**Screening sheets that contain hafnium for ionisation energy**

Calculations with PBE+D3(BJ) in VASP 6.6.1, carried out for one candidate at a time, are used to find which of 11 sheets that contain hafnium has an ionisation energy of 5.56 eV within 0.03 eV.

Each candidate's band gap has been determined in earlier calculations. The values are as follows.

| candidate | form | band gap (eV) |
|---|---|---|
| ZrHfO4 | single layer | 4.47 |
| HfS3 | 2 layers | 1.03 |
| ZrHf2SeS5 | single layer | 0.90 |
| Hf2Se3S | 2 layers | 0.47 |
| ZrHfSnSe6 | 2 layers | 0.31 |
| HfS2 | turned 180°, S over S | 1.07 |
| ZrHfSe3S | 2 layers | 0.42 |
| Hf2SeS3 | 2 layers | 0.77 |
| Zr2HfSnS8 | 2 layers | 0.83 |
| ZrHf2S6 | 4 layers | 1.00 |
| Hf3SeS5 | 3 layers | 0.94 |

For sheets that contain hafnium, previous results show a higher ionisation energy in most cases where the band gap is larger. This relation directs the search. The first candidate is HfS3, with an ionisation energy of 5.87 eV. A result above the target calls for a crystal with a smaller band gap. The next candidate, Hf2Se3S (0.47 eV), gives 5.55 eV. This crystal is therefore the one sought, and the search ends.